The question was at which pressure the volume per atom of AlB3N4 (P-6m2) would be 9.77 Å³, with a tolerance of 0.06 Å³. It was answered by runs with r2SCAN+D3(BJ) in VASP 6.6.1. At no setting other than 0, 2, 4 and 6 GPa was a run possible.

Starting at 0 GPa, the calculation returned 10.68 Å³. The value so far was too high. Since pressure lowers the volume per atom, the next run used 2 GPa, which gave 10.11 Å³. A straight line through the last two runs reached the target at about 3.2 GPa. The nearest available setting, 4 GPa, gave 9.74 Å³. The result lay within the tolerance around the target of 9.77 Å³, so no further run was made.